Sought: a crystal among 12 crystals with the half-Heusler structure that contain bismuth whose density is 12.38 g/cm³, within 0.20 g/cm³. The density is obtained with r2SCAN in VASP, for one candidate at a time.

The following table gives the known mean atomic mass of each candidate.

| candidate | mean atomic mass (u) |
|---|---|
| YNiBi | 119 |
| NbRuBi | 134 |
| CaTlBi | 151 |
| GdPtBi | 187 |
| TmNiBi | 146 |
| HfCoBi | 149 |
| InIrBi | 172 |
| CaCuBi | 104 |
| TaFeBi | 149 |
| MgNiBi | 97 |
| NbFeBi | 119 |
| MgAgBi | 114 |

In the earlier results for crystals with the half-Heusler structure that contain bismuth, the density was mostly higher for crystals whose mean atomic mass is higher. This trend guided the order in which candidates were examined. First, MgAgBi is calculated, giving a density of 7.64 g/cm³. A crystal with a higher mean atomic mass is required, as the last value is too low. InIrBi, whose mean atomic mass is 172 u, yields 12.34 g/cm³. The target 12.38 g/cm³ is thereby met, so this crystal was taken as the one looked for.